## Tuning the strain normal to the plane of Cr2SbTe (P-6m2) by biaxial strain in the (0001) plane

Goal: find the biaxial strain in the (0001) plane that brings the strain normal to the plane of Cr2SbTe (P-6m2) to 3.640 % within 0.300 %, using SevenNet-0 calculations in SevenNet 0.13.0. The settings open to me are -2.4, -1.2, +1.2 and +2.4 %. Nothing in between can be run.

At -1.2 % the result is 1.680 %.

The value so far is too low. Since a crystal that is stretched in a plane usually gets thinner across it, I moved to -2.4 %, which gave 3.764 %.

That meets the target within tolerance. I ended the search after two runs.

For exactly 3.640 %, interpolation between the runs gives roughly -2.33 %.